Task: among 15 crystals that contain oxygen, find one whose band gap is 7.3 eV, within 0.2 eV. Candidates are computed one after another. We use HSE06+D3(BJ) in VASP. The crystal structures were relaxed beforehand with PBEsol.

We already know the mean atomic mass of every candidate. The table lists these values.

```
candidate           mean atomic mass (u)
Ca2SO (P4/mmm)                      32.1
GeO2 (P1)                           34.9
ZnAl2O4 (spinel)                    26.2
SiGeN2O (Cm)                        28.9
Hg2O (Pn-3m)                       139.1
Mg3ZnO4 (P4/mmm)                    25.3
Bi2SeO2 (I4/mmm)                   105.8
Si2Bi3PO14 (P1)                     46.9
BAsO4 (I-4)                         25.0
SiGeO4 (I4_1md)                     27.5
BaCu2O2 (I4_1/amd)                  59.3
SiO2 (P6_222)                       20.0
CdO (wurtzite)                      64.2
InCu7O4 (P2/m)                      52.0
In2O3 (P3_121)                      55.5
```

For crystals that contain oxygen, mean atomic masses and band gaps mostly move in opposite directions in earlier results. So a higher mean atomic mass points to a smaller band gap. The choice follows this rule.

The search begins with BAsO4. It gives 6.4 eV. This is too low. So a crystal with a lower mean atomic mass comes next. That is SiO2, with a mean atomic mass of 20.0 u. It gives 7.4 eV. This crystal fits. The search is complete after two runs.